This section searches 8 crystals of space group Ima2 for a minimum direct gap of 1.138 eV within 0.020 eV, calculating one candidate at a time with r2SCAN in VASP.

The candidates are listed below with their mean atomic mass, which is known beforehand.

| candidate | mean atomic mass (u) |
|---|---|
| In2TeO | 93.31 |
| PtSnSeS3 | 81.49 |
| CdSnTeSe | 109.42 |
| CdHgSeS | 106.01 |
| HfSiO4 | 45.10 |
| YInTeSe | 102.57 |
| MgSnTeSe | 87.40 |
| GaInTeSe | 97.78 |

For crystals of space group Ima2, previous calculations indicate that the minimum direct gap is mostly smaller where the mean atomic mass is higher. The candidates are selected on this basis.

The first candidate is CdHgSeS, whose minimum direct gap comes out as 0.284 eV. Being below the target, the result points to a crystal with a lower mean atomic mass. For In2TeO, with 93.31 u, the calculation gives 1.133 eV. The crystal thus meets the target of 1.138 eV, and no further candidate is examined.